# Finding the share of N replaced by C at which ZrHf4N5 (Immm) reaches a set volume per atom

This search concerns ZrHf4N5 (Immm): which share of N replaced by C gives a volume per atom of 12.63 Å³, within 0.04 Å³? Each run is a PET-MAD-S 1.6 calculation in UPET 0.3.1. We can only run the calculations at 0, 20, 80 and 100 %.

The search opens with a run at 80 %, which gives 12.46 Å³.

That is too low. One run does not show which way to go, so a second run follows at 0 %. It gives 11.74 Å³.

From the last two runs, a linear estimate points to 99 %. Rounding to the nearest available setting, we run at 100 % and obtain 12.63 Å³.

That result is close enough to the target of 12.63 Å³, and we stop after three runs.